At what pressure does the volume per atom of NbMoN2 (P-6m2) reach 9.857 Å³, within 0.020 Å³? This is determined by calculations with PBEsol in VASP 6.6.1. Runs can be carried out at the following settings only: 0, 5, 10, 15 and 20 GPa.

Starting at 0 GPa, the result is 10.182 Å³. It is known that pressure lowers the volume per atom. With the current value too high, this points to 5 GPa as the next setting, which gives 10.040 Å³. Drawing a straight line through the last two results places the target at about 11.4 GPa. The run is made at 10 GPa, the nearest setting, and gives 9.909 Å³. The last step went the right way but not far enough, so the next run is at 15 GPa. It gives 9.786 Å³. Result: no setting found. The target (9.857 Å³) lies between the values from 10 GPa and 15 GPa, two neighbouring settings, and both miss the tolerance. The closest value is 9.909 Å³, from 10 GPa. A linear estimate between them gives about 12.1 GPa.